Screening crystals of three elements for a target value of the Debye temperature

From 12 crystals of three elements, a crystal is to be identified whose Debye temperature is 352.95 K, within 10.00 K. The Debye temperature is obtained one candidate at a time from PET-OMat-S calculations in UPET. The table below lists the mean nearest-neighbour distance of each candidate, as obtained in earlier calculations.

| candidate | structure | mean nearest-neighbour distance (Å) |
|---|---|---|
| V3MoC2 | P-3m1 | 2.0432 |
| Co7W3Mo3 | R3m | 2.4857 |
| LiBeSb | P4/nmm | 2.6476 |
| NaAsSe2 | R-3m | 2.8099 |
| FeNi4Pd2 | C2/m | 2.5043 |
| TaCoCu | Imma | 2.5278 |
| SiSn6Pb5 | P1 | 2.8430 |
| Ga3AlN4 | P-43m | 1.9305 |
| ZrFe6Ge4 | R-3m | 2.5014 |
| Ta2VC3 | C2/c | 2.1443 |
| Si4Ge5Sn | I-4m2 | 2.4580 |
| LaPd2As2 | P4/mmm | 2.7265 |

The choice is guided by earlier results for crystals of three elements: where the mean nearest-neighbour distance is larger, the Debye temperature mostly takes a smaller value.

The search begins with Ta2VC3. Its Debye temperature is calculated to be 581.81 K. The result lies above the target. The next choice is therefore TaCoCu, whose mean nearest-neighbour distance of 2.5278 Å is larger. Its result is 356.22 K. This crystal is therefore the one sought, and the search ends.